The task is to find the number of layers that brings the electron affinity of HfS2 (CdI2 type) to 4.466 eV within 0.005 eV. I use PBE0@PBE in GPAW 26.7.0 for each run. I took the crystal structures from earlier relaxations with r2SCAN+D3(BJ). The settings available to me are 1, 2, 3 and 4 layers, and nothing in between.

At 4 layers I obtain 4.477 eV. Starting from the extreme setting gave a value that is too high, so I move inward to 3 layers. The result is 4.463 eV. This satisfies the tolerance, so no further run is needed.